Out of 10 crystals of space group Cm that contain phosphorus, which one has a minimum direct gap of 0.22 eV (within 0.05 eV)? To find out, we calculated the minimum direct gap for the candidates one after the other, using r2SCAN+D3(BJ) in VASP. Before these calculations, the crystal structures had been relaxed with r2SCAN.

Here is the mean atomic mass of each candidate, which is known before the search starts.

| candidate | mean atomic mass (u) |
|---|---|
| Ga6SbAs2P3 | 65.24 |
| Al6SbAs2P3 | 43.87 |
| Al5In2As6P | 60.36 |
| AlIn5P6 | 65.58 |
| Al3GaIn2As3P3 | 58.17 |
| GaInAsP | 72.61 |
| In6As5P | 91.21 |
| Ga6As5P | 68.66 |
| Al4Ga2AsP5 | 39.76 |
| Al5SbAs3P | 51.24 |

Earlier results for crystals of space group Cm that contain phosphorus show that those with a higher mean atomic mass mostly have a smaller minimum direct gap. We used this to guide which candidate to try.

First we calculated Al6SbAs2P3: 1.14 eV.

Since this is too high, the next candidate should have a higher mean atomic mass. We chose Ga6As5P (68.66 u) and got 1.14 eV.

The result is too high. In6As5P, with a mean atomic mass of 91.21 u, is a candidate with a higher mean atomic mass, and it gives 0.22 eV.

This matches 0.22 eV within the tolerance, so the search is over.